One candidate at a time, the transverse speed of sound of 12 crystals of two elements is calculated with GFN1-xTB in tblite until one lies within 0.1 km/s of 4.3 km/s.

Each candidate's volume per atom, known from earlier calculations, appears in the following table.

| candidate | structure | volume per atom (Å³) |
|---|---|---|
| GaAs | R-3m | 25.45 |
| Si2Sn | P3m1 | 25.19 |
| Pt7Sn | Fm-3m | 16.64 |
| Ge9Pb | Imm2 | 25.73 |
| TiN | rock salt | 9.17 |
| TiIr7 | Fm-3m | 14.96 |
| TaW7 | Cmmm | 17.03 |
| Ge4Sn | R3m | 25.85 |
| CuCl | zinc blende | 20.89 |
| SiC5 | P-3m1 | 7.28 |
| SiSn | zinc blende | 27.46 |
| GeSn | P3m1 | 28.52 |

Earlier results for crystals of two elements show that those with a larger volume per atom mostly have a lower transverse speed of sound, and this guides the choice.

For GaAs, the first candidate, the transverse speed of sound comes out as 2.3 km/s.

The value lies below the target, so the search turns to a smaller volume per atom and takes Pt7Sn, at 16.64 Å³. This gives 0.8 km/s.

Contrary to expectation, the value for Pt7Sn is further from the target, showing that the volume per atom is not the only factor. The search continues from here. With the result too low, TiN is chosen for its smaller volume per atom of 9.17 Å³. It yields 4.3 km/s.

Thus the crystal being looked for is found after three runs.